**Share of S replaced by O as a route to a target Young's modulus in CaS (rock salt)**

At what share of S replaced by O does the Young's modulus of CaS (rock salt) reach 104.6 GPa within 4.0 GPa? Runs with PBEsol in Quantum ESPRESSO 7.5 settle this. Calculations are available only at 0, 25, 50, 75 and 100 %, so the answer must be chosen from these settings.

A first calculation at 50 % yields 129.2 GPa.

The value is above the target. As a single point gives no direction, the next run is at 100 %, which yields 195.5 GPa.

A linear estimate places the target at about 31 %. At 25 %, the nearest available setting, the result is 113.7 GPa.

Moving on in the same direction to 0 % gives 103.0 GPa, since the previous step had not gone far enough.

The target of 104.6 GPa is thereby reached within the tolerance, after four runs in total.

An interpolation between runs gives about 3.7 % as the setting for exactly 104.6 GPa.